## Search over strain along [001] under uniaxial stress for a specified mean nearest-neighbour distance of Si3Ge (Cm)

This entry records a search for the strain along [001] under uniaxial stress at which Si3Ge (Cm) has a mean nearest-neighbour distance of 2.3697 Å, to within 0.0007 Å. All runs use PBE in GPAW. It should be recorded that runs were possible at -2, -1, 0, +1 and +2 % and at no other settings.

Starting at 0 %, the calculation yielded 2.3777 Å.

The present result is too high, and because stretching a crystal usually moves its atoms apart, the appropriate side of the range is clear. The next run, at −2 %, returned 2.3694 Å. This result falls within the accepted tolerance around the target of 2.3697 Å. No further setting was tested.